At which strain along a shortest lattice vector under uniaxial stress does the mean nearest-neighbour distance of W3Se2S4 (single layer) reach 2.4246 Å, within 0.0006 Å? Calculations with Stillinger-Weber in LAMMPS 22 Jul 2025 answer this. Calculations are available only at the following settings: -3, -1.5, 0, +1.5 and +3 %.

We start at 0 % and obtain 2.4173 Å.

The value so far is too low. Since stretching a crystal usually moves its atoms apart, the next setting should lie on the side this indicates, so we try +1.5 %. It gives 2.4230 Å.

We are closer now, though not yet there, so we go on in the same direction to +3 %. This gives 2.4245 Å.

This is within the tolerance of the target, so the search ends here.